We ask at which biaxial strain in the (001) plane the effective hole mass of Ta3N5 (Imm2) reaches 1.159 mₑ, within 0.010 mₑ, and answer with PBEsol calculations in SIESTA. Here the calculation accepts only a few settings, namely -3, -1.5, 0, +1.5 and +3 %.

We start with -1.5 % and obtain 0.428 mₑ. We fall short of the target, but one point does not tell us which way to move. A second run at 0 % gives 0.488 mₑ. The last step goes the right way but not far enough, so we move on to +1.5 %. It gives 1.135 mₑ. The direction is right and the step too short, so we continue to +3 % and obtain 1.160 mₑ. We are now within the tolerance, so no further run is needed. The search takes four runs in total.